**The strain along [100] under uniaxial stress that gives SiO2 (rutile) a chosen volume per atom**

The task is to find a strain along [100] under uniaxial stress for SiO2 (rutile). At that strain along [100] under uniaxial stress, the volume per atom should be 7.73 Å³, within 0.01 Å³. Calculations with PET-MAD-S 1.6 in UPET answer this. The settings at which a calculation may be performed are restricted to -1.6, -0.8, 0, +0.8 and +1.6 %.

A first calculation at 0 % gives 7.79 Å³. So far the result was too high. It is known that stretching a crystal usually gives it more volume. That pointed to -1.6 % as the next setting. The run gave 7.73 Å³. The target is 7.73 Å³, and this is within the tolerance. We stop here.